How I picked one of the crystals of space group R3 for its effective electron mass

Here the goal is an effective electron mass of 0.613 mₑ, to within 0.040 mₑ, among 9 crystals of space group R3. I did the calculations one by one with PBEsol in GPAW. The crystal structures come from a prior PBE relaxation. I collected the band gap of the candidates from earlier calculations in this table:

```json
[
  {"candidate": "NaTeH6O6F", "band gap (eV)": 3.55},
  {"candidate": "ScAlBi2O6", "band gap (eV)": 2.87},
  {"candidate": "AlGa2As3", "band gap (eV)": 0.48},
  {"candidate": "Mg2SiGeO6", "band gap (eV)": 4.24},
  {"candidate": "ScGa2InO6", "band gap (eV)": 2.50},
  {"candidate": "ZnHgSn2O6", "band gap (eV)": 0.53},
  {"candidate": "ScBBi2O6", "band gap (eV)": 2.86},
  {"candidate": "BaTiAlBO6", "band gap (eV)": 3.78},
  {"candidate": "MgCdGe2O6", "band gap (eV)": 2.13}
]
```

For crystals of space group R3, earlier results show that those with a larger band gap mostly have a larger effective electron mass, so I used that to guide the choice. First I calculated MgCdGe2O6 and got 0.235 mₑ. That is too low. The next candidate has a larger band gap. It is ScBBi2O6, at 2.86 eV, and it gives 1.204 mₑ. A straight line through the last two results puts the target at a band gap of about 2.41 eV. Of the candidates left, ScGa2InO6 comes nearest with 2.50 eV, and it gives 0.284 mₑ. I'm wrapping this up after three runs without finding a suitable crystal. The results and the search rule both put the band gap I need between 2.50 eV and 2.86 eV, with 0.613 mₑ as the goal. Of the remaining candidates, none lies in that interval. The best I have is ScGa2InO6, which came out at 0.284 mₑ.